**The density of crystals of space group P4/nmm that contain hydrogen: a search for a target value**

Among 13 crystals of space group P4/nmm that contain hydrogen, which one has a density of 5.780 g/cm³, within 0.300 g/cm³? To answer this, we calculate the density with PBE in the unnamed plane-wave code, one candidate after another. Each candidate is listed with its mean atomic mass, which is known beforehand.

| candidate | mean atomic mass (u) |
|---|---|
| BaHCl | 57.9 |
| CsH2 | 45.0 |
| Be2H | 6.3 |
| InH | 57.9 |
| SnH | 59.9 |
| HF | 10.0 |
| BaHF | 52.4 |
| TlH2 | 68.8 |
| TaH | 91.0 |
| HgH2 | 67.5 |
| Rb2H | 57.3 |
| VH | 26.0 |
| KNaHCl | 24.6 |

Earlier results suggest a rule that holds for crystals of space group P4/nmm that contain hydrogen. Where the mean atomic mass is higher, the density is mostly higher as well. We follow this rule in choosing candidates. The starting candidate is HgH2. The value obtained is 6.763 g/cm³. This is too high. The next candidate should have a lower mean atomic mass. We take SnH, with a mean atomic mass of 59.9 u. It gives 6.028 g/cm³. This is the crystal we were looking for.